Goal: find, among 11 crystals of space group C2/m, a crystal whose volume per atom is 25.110 Å³ within 0.400 Å³. Calculations use r2SCAN in VASP 6.6.1, one candidate at a time. Already available for every candidate is the mean atomic mass, listed here.

| candidate | mean atomic mass (u) |
|---|---|
| GaSbO4 | 42.6 |
| Hg2Pd3PtTe6 | 140.1 |
| Ca2TaBiO6 | 56.6 |
| IrSe2 | 116.7 |
| CrPtO2 | 69.8 |
| Sc2O3 | 27.6 |
| TaPd5 | 118.8 |
| MgZnSiO4 | 26.0 |
| Y2Sc4Al3InN10 | 34.7 |
| HfTiMo2C4 | 58.3 |
| Ti3SiO8 | 25.0 |

Earlier results for crystals of space group C2/m show that those with a higher mean atomic mass mostly have a larger volume per atom. This guides the choice among the candidates. The search starts with IrSe2, whose volume per atom comes out at 19.562 Å³. The result lies below the target, so the search moves to a higher mean atomic mass. Hg2Pd3PtTe6, at 140.1 u, gives 25.297 Å³. Close enough to 25.110 Å³. This crystal is the one, found after two runs.